At which biaxial strain in the (001) plane does the strain normal to the plane of VRuO4 (Cmmm) reach 0.913 %, within 0.100 %? Calculations with PBEsol+U in VASP 6.6.1 answer this. The available settings are -1, -0.5, +0.5 and +1 %. No others can be used.

At +1 %, the first run yields -1.018 %. The value so far is too low. It is known that a crystal that is stretched in a plane usually gets thinner across it. The next run therefore used +0.5 % and gave -0.546 %.

The last two runs define a straight line. It meets the target near -1.05 %. The nearest setting we can use is -1 %, which gives 1.303 %. Drawing a straight line through the last two results gives about -0.68 %. The run at -0.5 %, the nearest setting, yields 0.605 %. Two neighbouring settings, -1 % and -0.5 %, bracket the target of 0.913 %. Their results both fall outside the tolerance. No other settings lie between them. The best is -0.5 %, with 0.605 %. Interpolating in a straight line gives about -0.72 %.